### Searching crystals that contain indium for a given minimum optical phonon frequency

The question is which of 12 crystals that contain indium has a minimum optical phonon frequency of 115 cm⁻¹, within 3 cm⁻¹. I calculated the minimum optical phonon frequency with PET-OMAD-S in UPET, one candidate at a time. For each candidate, the volume per atom is already available from earlier calculations:

```
candidate     structure  volume per atom (Å³)
Al5In2P7            R3m                21.789
Na2InPb           F-43m                27.153
LiIn2Pt         Heusler                17.269
In5SbAsP3           R3m                27.632
InMo6As            Pm-3                15.464
InAuPd     half-Heusler                20.263
InCuTe2            C2/m                23.911
InB2P3            I-4m2                15.279
AlGaIn2P4          Pmm2                22.716
Ga2In5As7           R3m                26.709
Al3InBAs5           R3m                22.059
Al2InBiP2            Cm                25.202
```

Earlier results for crystals that contain indium show that a larger volume per atom mostly goes with a lower minimum optical phonon frequency, so that's a useful guide for picking the next candidate.

The first calculation is for InMo6As. It gives 121 cm⁻¹.

That's above the target. Next is LiIn2Pt, whose volume per atom is larger at 17.269 Å³, and it gives 114 cm⁻¹.

This crystal fits 115 cm⁻¹, which means the search is over after two runs.